Calculations with PBE, carried out in VASP 6.6.1 for one candidate after another, are used to find which of 13 crystals of three elements has a volume per atom of 15.8 Å³ within 0.8 Å³. Each candidate's mean atomic mass is known beforehand and appears in the table below.

```
candidate,structure,mean atomic mass (u)
K4BeCl3,Im-3m,34
TiSn2Te4,Cmmm,114
Mg3ZnS4,P-4m2,33
In3SbTe2,P6mm,120
Zn2InO,P-6m2,65
Ge3SnN,Pm-3m,70
Al3InN4,P-4m2,31
B4AsN3,I-42m,20
Mg3PN,Pm-3m,24
WCl4F2,I422,52
ZrSnTe4,F-43m,120
Ti3ZnH,Pm-3m,42
BaZr2O3,Cmmm,61
```

In the search that follows, one guide is the trend seen earlier for crystals of three elements: where the mean atomic mass is higher, the volume per atom is mostly larger as well.

Calculated first, BaZr2O3 has a volume per atom of 17.8 Å³. This is too high, so a crystal with a lower mean atomic mass comes next: WCl4F2, with 52 u. It gives 16.1 Å³. The crystal sought is therefore this one, found within the tolerance of the target after two runs.